Calculations at the PBEsol level in VASP are used here to find at which strain along a shortest lattice vector under uniaxial stress the film height of Sb2S3 (single layer) equals 6.448 Å, within 0.006 Å. The available settings are 0, +1.2, +2.4 and +4.8 %, and runs at settings in between are not possible.

Starting at 0 %, the calculation gives 6.464 Å.

Starting from an end setting gave a result that is too high. The search therefore proceeds in the one direction left open, to +1.2 %, where the result is 6.435 Å.

At this point the search stops with no setting inside the tolerance. For the neighbours 0 % and +1.2 % the results enclose 6.448 Å, and the nearer one is +1.2 %, with 6.435 Å. Drawing a straight line between the two results gives about +0.7 % for the target.